Finding the strain along [100] under uniaxial stress that gives NiWSe4 (P2/c) the wanted transverse strain

We're searching for the strain along [100] under uniaxial stress that gives NiWSe4 (P2/c) a transverse strain of −0.526 %, plus or minus 0.050 %, by running HSE06 in the unnamed plane-wave code at several settings. The set of possible runs is limited to -1.5, -0.75, +0.75 and +1.5 %.

Our first setting is −1.5 %, and it gives 0.547 %. The value so far is too high. We know that a crystal that is stretched in one direction usually shrinks across it, so the next setting should lie on the side that corrects this. That points to +0.75 %, which gives −0.278 %.

If we draw a straight line through the last two runs, it reaches the target at about +1.43 %. The nearest setting we can use is +1.5 %, and that gives −0.524 %. This result is within the tolerance, which ends the search.